Among 10 crystals that contain arsenic, we search for a volume per atom of 22.93 Å³, with a tolerance of 0.50 Å³. The volume per atom is calculated for one candidate after another, with r2SCAN in VASP 6.6.1. We already know the mean atomic mass for all candidates. The table shows these values.

| candidate | structure | mean atomic mass (u) |
|---|---|---|
| AlGa3SbAs3 | Amm2 | 73 |
| B2AsN | R3m | 28 |
| Al2GaIn2Sb3As2 | Pm | 87 |
| AlIn7AsP7 | Pm | 70 |
| Y4As2Te3 | P-6m2 | 99 |
| AlB3As4 | Amm2 | 45 |
| Al2GaAs3 | Imm2 | 58 |
| AlGaIn2As4 | Cm | 78 |
| Al3InSbAsP2 | Pm | 57 |
| Al4GaAs3P2 | Imm2 | 46 |

For crystals that contain arsenic, earlier results show that the mean atomic mass and the volume per atom mostly rise together. So a higher mean atomic mass points to a larger volume per atom. I chose candidates with this in mind.

1. For AlGaIn2As4, the first candidate, we get 25.48 Å³.
2. The value is too high, so the next crystal needs a lower mean atomic mass. We try AlIn7AsP7 (70 u) and get 25.33 Å³.
3. This is too high. So we pick a crystal with a lower mean atomic mass: Al2GaAs3, with 58 u. It gives 22.84 Å³.

This is within the tolerance of the target. So this is the crystal we were looking for.